The uniaxial stress of MgZn3S4 (Pm) is to be brought to 1.8 GPa, within 0.2 GPa, by adjusting the strain along [010] under uniaxial stress. All runs use PBEsol in VASP 6.6.1. Calculations are available only at the following settings: -2.4, -1.2, +1.2 and +2.4 %.

The first run, at −2.4 %, gives −2.0 GPa. At this stage the result is too low. It is known that more stretching needs more tensile stress. The search therefore moves to +1.2 %, where the value is 0.9 GPa. A straight line through the last two runs reaches the target at about +2.3 %. The nearest available setting, +2.4 %, gives 1.8 GPa. With this result inside the tolerance, the search stops.